## Searching films that contain selenium for a target ionisation energy

The question is which of the 13 films that contain selenium reaches an ionisation energy of 4.70 eV within 0.05 eV. Each candidate gets its own calculation with PBE in GPAW.

The table below gives the mean nearest-neighbour distance of each candidate, taken from earlier calculations.

```
candidate          crystal structure    film  mean nearest-neighbour distance (Å)
ZnCd2SeS2(11-20)                P3m1   4.1 Å                               2.4017
Mg2GeSe3(11-20)                P-3m1   3.9 Å                               2.5371
In2SeS2(100)                      C2   9.9 Å                               2.5449
Hg2SeS(10-10)                 P6_3mc  11.3 Å                               2.5625
ZnCdTeSe(11-20)                  R3m   6.6 Å                               2.5345
Cd4SeS3(010)                      Cm  10.6 Å                               2.5325
GeSn2Te2Se(11-20)               P3m1   6.5 Å                               2.7356
Ga2Se3(010)                       Cc  12.0 Å                               2.4015
GaCuTeSe(010)                     Cc  12.5 Å                               2.4632
Pb5SeS4(010)                    C2/m   6.4 Å                               2.7457
Zn4TeSeS2(010)                    Cm   4.0 Å                               2.3328
BeCd2Se2S(010)                  Imm2   6.1 Å                               2.3633
Ge2SnTeSe2(11-20)               P3m1   4.2 Å                               2.6738
```

In films that contain selenium, mean nearest-neighbour distance and ionisation energy mostly move in opposite directions, according to earlier results. So a larger mean nearest-neighbour distance points to a lower ionisation energy. This guides the choice.

1. The search starts with Zn4TeSeS2(010), whose ionisation energy is 5.85 eV.
2. Since this exceeds the target, the search moves to a larger mean nearest-neighbour distance. Ge2SnTeSe2(11-20) has 2.6738 Å and gives 4.90 eV.
3. By a straight line through the last two results, the target lies near a mean nearest-neighbour distance of 2.7456 Å. Pb5SeS4(010) comes closest among the rest (2.7457 Å) and gives 4.42 eV.
4. A linear estimate from the last two results gives a mean nearest-neighbour distance of about 2.7038 Å. The nearest remaining candidate is GeSn2Te2Se(11-20), with 2.7356 Å. Its result is 4.69 eV.

This is the crystal that was sought. The search ends.